At which biaxial strain in the (100) plane does Ta2O5 (Cmmm) attain a mean nearest-neighbour distance of 1.956 Å, within 0.001 Å? The question was addressed by a series of PBE calculations in VASP 6.6.1. Calculations are available only at -2, -1, 0, +1 and +2 %.

An initial calculation at 0 % resulted in 1.949 Å.

It is known that stretching a crystal usually moves its atoms apart. Because the current value is too low, +2 % was chosen next, and it yielded 1.963 Å.

From a straight line through the last two points, the target is expected at approximately +1.0 %, so the nearest available setting, +1 %, was used next, giving 1.956 Å.

This lies within the tolerance, and the search was completed.

All runs described above are listed in the following table in the order in which they were carried out.

| strain (%) | mean nearest-neighbour distance (Å) |
|---|---|
| 0 | 1.949 |
| 2 | 1.963 |
| 1 | 1.956 |